# The share of In replaced by Al that gives In2SbAs (P-4m2) a chosen lattice parameter c

At what share of In replaced by Al does the lattice parameter c of In2SbAs (P-4m2) come to 6.3125 Å, within a tolerance of 0.0200 Å? Calculations with PBEsol in Quantum ESPRESSO are used to find out. Calculations for this entry are available only at 0, 25, 50, 75 and 100 %.

The search begins at 75 %, where the result is 6.0035 Å. The value is too low so far, and with a single data point the direction is not yet known. The second run, at 100 %, comes out at 5.9201 Å. That moved away from the target. Going to the other side, to 50 %, gives 6.1047 Å.

That moved toward the target without reaching it. Going further, to 25 %, gives 6.2069 Å. Still short of the target after a step in the right direction, the next run goes on to 0 % and gives 6.3156 Å. The result lies within the allowed deviation from the target, so the search ends after five runs.

Below, the same runs are set out one per row, following the order in which they were made.

```
share replaced (%)   c (Å)
75                  6.0035
100                 5.9201
50                  6.1047
25                  6.2069
0                   6.3156
```